### Which pressure gives Mg4SiSnO8 (P2/m) the lattice parameter c we want?

The task is to find the pressure at which Mg4SiSnO8 (P2/m) has a lattice parameter c of 9.31 Å, within 0.02 Å. I use SevenNet-0 in SevenNet 0.13.0 for the calculations. Runs are available at 0, 3, 6 and 12 GPa and at no other setting.

The first calculation is at 0 GPa. It gives 9.35 Å.

With the value too high, I look at what we know: pressure usually shortens the lattice parameters. This points me to 3 GPa, and that run gives 9.25 Å.

Neither 0 GPa nor 3 GPa gives a result within the tolerance, although they are neighbours and 9.31 Å lies between their results. There is no setting in between to try. The closest is 0 GPa, at 9.35 Å, and a straight line between the two results suggests about 1.2 GPa.